Which of the films with (110) faces has the wanted ionisation energy

Using LDA in GPAW 26.7.0, we calculate the ionisation energy of candidates from a set of 11 films with (110) faces, one at a time, until one lies within 0.07 eV of 5.63 eV. Before running these calculations, we relaxed all structures with PBE. For each candidate, the band gap is known from previous calculations:

| candidate | crystal structure | film | band gap (eV) |
|---|---|---|---|
| In5Sb2As3(110) | – | 11 Å, Sb at the surface | 0.29 |
| PbS(110) | rock salt | 12.7 Å | 1.04 |
| GaSb(110) | zinc blende | 8.8 Å | 0.45 |
| YScInN3(110) | – | 10 Å, Y at the surface | 0.69 |
| ZnSe(110) | zinc blende | 18.3 Å | 1.28 |
| CdTe(110) | zinc blende | 4.7 Å | 1.81 |
| CdS(110) | zinc blende | 8.4 Å | 1.46 |
| ZnS(110) | zinc blende | 5.8 Å | 2.25 |
| AlP(110) | zinc blende | 9.7 Å | 0.97 |
| Na2Te(110) | antifluorite | 10.4 Å | 1.95 |
| SrCa2F6(110) | – | 10 Å, F at the surface | 6.36 |

The choice is guided by what earlier results show for films with (110) faces: where the band gap is larger, the ionisation energy is mostly higher as well.

We start with YScInN3(110), which gives 4.08 eV.

The value is below the target, so we go to a larger band gap. ZnS(110), with 2.25 eV, gives 6.27 eV.

From a straight line through the last two results, the target should sit at a band gap of about 1.79 eV. CdTe(110), with 1.81 eV, is the nearest remaining candidate and gives 5.64 eV.

This is the crystal we were looking for, so the search stops here.